Among 11 elemental crystals, we look for a minimum optical phonon frequency of 172 cm⁻¹ within 30 cm⁻¹. Candidates are run one after another, with GFN1-xTB in tblite. Earlier calculations give the volume per atom of each candidate. They are listed below.

| candidate | structure | volume per atom (Å³) |
|---|---|---|
| Ti | hcp | 18.3 |
| C | Ia-3 | 5.4 |
| Rh | P6_3/mmc | 14.3 |
| C | R-3m | 8.6 |
| C | I4/mmm | 5.9 |
| C | R-3 | 5.4 |
| C | Cmcm | 6.0 |
| Ru | P6_3/mmc | 14.1 |
| C | Fmmm | 8.6 |
| Ru | hcp | 14.1 |
| Ge | P4_32_12 | 22.4 |

Earlier results show a trend for elemental crystals. A larger volume per atom usually comes with a lower minimum optical phonon frequency. We choose candidates with this in mind.

The search begins with C (R-3m). The result is 764 cm⁻¹.

The value is above the target. We move to a larger volume per atom and try Ge (22.4 Å³), which gives 53 cm⁻¹.

A straight line through the last two results puts the target at a volume per atom of about 20.1 Å³. Of the remaining crystals, Ti comes nearest (18.3 Å³). It gives 152 cm⁻¹.

This crystal fits, and the search is done after three runs.